I search 9 silicon-doped crystals that contain nitrogen for a substitution energy of 7.9 eV ± 0.3 eV, calculating one candidate after another with LDA in VASP.

Known changes in volume per atom from earlier calculations, one per candidate:

```
candidate	crystal structure	defect	change in volume (%)
Ga3As2N	P3m1	Si-doped, cell of 24 atoms	-0.629
GaInN2	P3m1	Si-doped, +0.75% biaxial strain in the (0001) plane, cell of 36 atoms	2.713
V3Bi3N8	Pm	Si-doped, cell of 28 atoms	-0.355
Hf3CN2	P-3m1	Si-doped, cell of 24 atoms	4.139
YSc2AlN4	P2/m	Si-doped, cell of 32 atoms	-0.809
Ga3AlN4	P3m1	Si-doped, cell of 32 atoms	5.322
B2PN	R3m	Si-doped, cell of 28 atoms	-0.040
GaAlN2	P-4m2	Si-doped, cell of 32 atoms	5.161
YScAl2N4	P2/m	Si-doped, cell of 32 atoms	-1.065
```

Among silicon-doped crystals that contain nitrogen, a larger change in volume per atom has mostly gone with a higher substitution energy in earlier results. This guides which candidate I try next. I start with Si-doped B2PN, which gives 1.8 eV. Below the target, so the next candidate should have a larger change in volume per atom. Si-doped Ga3AlN4, at 5.322 %, gives 7.9 eV. This is the crystal I was looking for, so the search ends here.